**Progress on finding the strain along [001] under uniaxial stress that gives SbAs3 (Pm) the wanted volume per atom**

Using PBEsol in VASP, we searched for the strain along [001] under uniaxial stress that brings the volume per atom of SbAs3 (Pm) to 23.616 Å³, with a tolerance of 0.030 Å³. The set of settings we were able to run comprises -1.6, -0.8, 0, +0.8 and +1.6 % and nothing else.

The first run, at 0 %, gave 23.297 Å³. Since stretching a crystal usually gives it more volume, and the value found so far was too low, the search shifted to +0.8 %, where the result was 23.461 Å³. Drawing a straight line through the two most recent results puts the target near +1.56 %. We therefore chose +1.6 %, which is as close as the settings allow, and found 23.629 Å³. That is close enough to the target of 23.616 Å³, and no further runs were needed.

For reference, every run mentioned above is collected in the following table in the order it was carried out.

```json
[
  {"strain (%)": 0, "volume per atom (Å³)": 23.297},
  {"strain (%)": 0.8, "volume per atom (Å³)": 23.461},
  {"strain (%)": 1.6, "volume per atom (Å³)": 23.629}
]
```